Search over share of Rb replaced by Ag for RbCl (rock salt). Target density: 6.02 g/cm³ within 0.20 g/cm³. Each run is a PBEsol calculation in VASP 6.6.1. Calculations can be done for 0, 25, 50, 75 and 100 % and for no other settings.

First setting 50 %. The value comes out as 4.04 g/cm³.

Below target. With one point the trend is unknown, so 75 % is tried next. Result: 4.88 g/cm³.

Not far enough yet. Going on to 100 % gives 5.90 g/cm³.

The value is within the tolerance. The target was 6.02 g/cm³. Runs made: three runs.